The question here is at which biaxial strain in the (10-10) plane the strain normal to the plane of Hf3N2 (R3m) reaches 1.0 %, within 0.1 %. I answered it with PBE calculations in VASP 6.6.1. We were limited to runs at -1.6, -0.8, +0.8 and +1.6 %.

At +0.8 %, the first run gives -0.6 %. So far the result is too low. Since a crystal that is stretched in a plane usually gets thinner across it, the next setting should be -0.8 %. The run with -0.8 % gives 0.5 %.

A straight line through the last two runs reaches the target at about -1.53 %. The nearest available setting is -1.6 %. It gives 1.1 %. This is within the tolerance. The search is complete.